### Selection of a crystal with a given maximum instantaneous d-shell moment from a set of crystals that contain titanium

A maximum instantaneous d-shell moment of 1.670 μB, within 0.020 μB, is sought among 12 crystals that contain titanium. For this purpose, the candidates are calculated individually with w2dynamics at the PBEsol+DMFT level. Prior to these calculations, all structures had been relaxed with PBEsol. DMFT describes the paramagnet at 600 K.

The maximum lasting d-shell moment of each candidate, known from earlier calculations, is listed in the following table.

```
candidate      structure  max. lasting moment of a d shell (μB)
TiZnN2             I-42d                                    0.0
TiPd              P2_1/m                                    0.3
HfTi3CN3           Pm-3m                                    0.1
Ti3CoS6              R-3                                    0.7
Zr2HfTiN2           Amm2                                    0.1
Ti4Al3CoCu8       P4/mmm                                    0.7
Ti2MnAl2FePd2      P-4m2                                    0.7
TiTaNbN3            Amm2                                    0.1
TiIn3C3         P6_3/mmc                                    0.3
TiMnCo4Pb2        P4/nmm                                    3.6
TiVO4             I4_1md                                    0.8
TiMnRhGe           F-43m                                    0.1
```

In earlier results for crystals that contain titanium, the maximum lasting d-shell moment and the maximum instantaneous d-shell moment mostly increase together. This relation, limited to crystals that contain titanium, served as a guide in the search.

1. A first calculation is performed for HfTi3CN3 and yields a maximum instantaneous d-shell moment of 1.455 μB.
2. A crystal with a larger maximum lasting d-shell moment is required because the result lies below the target. TiPd, with a maximum lasting d-shell moment of 0.3 μB, is calculated next and gives 1.674 μB.

The search ends with TiPd, for which 1.674 μB is obtained, meeting the target of 1.670 μB.